# Finding a match for a specified minimum direct gap among crystals of space group Cm

The goal was to identify which of 11 crystals of space group Cm has a minimum direct gap of 4.3 eV to within 0.1 eV. For this purpose, the minimum direct gap was calculated with rev-vdW-DF2 in VASP, one candidate after another. The candidates and their mean nearest-neighbour distance, taken from earlier calculations, are summarised in the following table.

```
candidate	mean nearest-neighbour distance (Å)
Al3GaB2N6	1.65
Sn8TeS7	2.67
Bi6Te3Se4S2	2.92
Ge7SnSe8	2.60
GeBiSbSe4	2.79
Ga3InSe4	2.50
W2TeSe2S	2.51
SrSn3O4	2.18
Ge4TeSeS2	2.51
NaLi7O4	1.97
As4Te3S3	2.58
```

For crystals of space group Cm, a larger mean nearest-neighbour distance has mostly been found alongside a smaller minimum direct gap in earlier results, which informed the order in which candidates were examined. The search started with Ge4TeSeS2, whose minimum direct gap comes out as 0.9 eV. As the value lies below the target, the search continued with NaLi7O4, which has a smaller mean nearest-neighbour distance of 1.97 Å and gives 4.3 eV. Its value matches the target of 4.3 eV within the tolerance, so this is the crystal that was sought.